Hg3TeS2 (C2): the biaxial strain in the (100) plane at which a target mean nearest-neighbour distance is reached

Sought is the biaxial strain in the (100) plane at which Hg3TeS2 (C2) has a mean nearest-neighbour distance of 2.4834 Å (within 0.0008 Å). Calculations with PBE+D3 in CP2K are used for this. Runs can be performed at the following settings only: 0, +1.2, +2.4 and +3.6 %.

The first run is made at +1.2 %, and 2.4889 Å is obtained.

The result is too high, and the direction cannot be told from a single run. At +2.4 %, 2.4833 Å is then found. This result is accepted, as it falls within the tolerance of the target. The search required two runs.